### Tuning the change in volume per atom of ZrGeO4 (Cmmm) by pressure

The workflow varies the pressure for ZrGeO4 (Cmmm). It stops when the calculated change in volume per atom is within 0.08 % of -1.10 %. All runs use rigid-ion Morse in LAMMPS 22 Jul 2025. The available settings are limited to 1.5, 3, 4.5 and 6 GPa.

The starting setting is 6 GPa. The calculated value there is -2.06 %. An extreme setting was used first. Its result is too low. This leaves the settings on one side only. The workflow selects 4.5 GPa from them and obtains -1.57 %. Fitting a straight line to the last two runs gives an estimate of 3.1 GPa. The run is made at 3 GPa, the nearest available setting. The result is -1.06 %. The result is close enough to the target. The search finishes after three runs.

All runs from this workflow are collected in the following table. They appear in the order of execution.

```
pressure (GPa),change in volume (%)
6,-2.06
4.5,-1.57
3,-1.06
```